Searching crystals that contain indium for a given elastic constant C33

The goal: among 10 crystals that contain indium, find an elastic constant C33 of 97.21 GPa. Within 10.00 GPa is fine. The elastic constant C33 comes from PET-OMAD-S, run in UPET, candidate by candidate. First, the mean nearest-neighbour distance of each candidate. These come from earlier calculations.

```
candidate           mean nearest-neighbour distance (Å)
In5Sb2P3 (I-4m2)                                 2.6190
Y3Al2InN6 (P3m1)                                 2.0672
Ga3In2AuAs6 (P3m1)                               2.4903
GaIn2Se3 (P-3m1)                                 2.8360
AlInO3 (P6_3/mmc)                                1.9415
Al7In (P4/mmm)                                   2.8488
InB2P3 (I-4m2)                                   2.0842
YAl2InAs4 (P4/mmm)                               2.7282
Sc2GaIn2N5 (R-3m)                                2.2349
InAg6Au (P4/mmm)                                 2.8776
```

In crystals that contain indium, earlier results link the two the other way round. A larger mean nearest-neighbour distance mostly means a lower elastic constant C33. We let that steer the choice.

Let's begin with InB2P3. We get 213.11 GPa. Too high. So next we want a larger mean nearest-neighbour distance. That's Ga3In2AuAs6, at 2.4903 Å. It gives 105.83 GPa. That is close enough to 97.21 GPa. We are done after two runs.